Locating a crystal with a specified Young's modulus among crystals that contain aluminium

The question was which of 10 crystals that contain aluminium had a Young's modulus of 169 GPa, within 9 GPa. The Young's modulus was calculated for one candidate at a time with PBEsol in the unnamed code.

Values of the formation energy for all candidates came from earlier calculations and are shown below.

```
candidate,structure,formation energy (eV/atom)
Sc3Al2N5,Immm,-1.71
Ta2Al3C4,P6_3/mmc,-0.30
Al4Ni3Ag,P4/mmm,-0.50
NbAlCuAg,P4mm,-0.12
Al3Ru4Mo,I4/mmm,-0.54
TiAlN2,P-4m2,-1.29
Al4PN3,P3m1,-1.01
AlCu8,I4/mmm,-0.09
ZrAl2PbO6,P4/mmm,-2.58
Al2BiP,P3m1,-0.11
```

In selecting candidates, I relied on the trend found earlier for crystals that contain aluminium: those with a higher formation energy mostly showed a lower Young's modulus.

1. The search began with Ta2Al3C4, which gave 378 GPa.
2. Since the result was too high, the next candidate was chosen with a higher formation energy. This was AlCu8 (-0.09 eV/atom), which gave 151 GPa.
3. A linear estimate from the last two results put the target near a formation energy of -0.11 eV/atom. The closest remaining candidate was Al2BiP (-0.11 eV/atom), which gave 69 GPa.
4. The calculation for Al2BiP did not follow the rule of thumb and led away from the target, so the formation energy was not the only factor. Further candidates were then tried. To bring the value up, the search moved to a lower formation energy: NbAlCuAg, with -0.12 eV/atom, gave 173 GPa.

This was the crystal that had been sought, and the search ended there.